This section describes a search over 11 crystals with the zinc-blende structure. The target is a band gap of 0.654 eV, with a tolerance of 0.100 eV, and each band gap is computed with TPSS in VASP, one candidate at a time. Each candidate's mean atomic mass is already available and is shown in the table.

```
candidate  mean atomic mass (u)
ZnTe                      96.49
AlP                       28.98
HgS                      116.33
GePb                     139.91
ScN                       29.48
AlAs                      50.95
GaSb                      95.74
InSb                     118.29
SiC                       20.05
InP                       72.90
AlN                       20.49
```

In crystals with the zinc-blende structure, as earlier results show, the band gap mostly decreases as the mean atomic mass becomes higher. This served as our guide in the search.

Our first candidate, HgS, gives a band gap of 0.000 eV. The result is below the target. We therefore pick GaSb, whose mean atomic mass is lower at 95.74 u, and obtain 0.000 eV. To bring the value up, we take InP, which has a lower mean atomic mass (72.90 u). This gives 0.594 eV. Since this crystal meets the target, we stop here.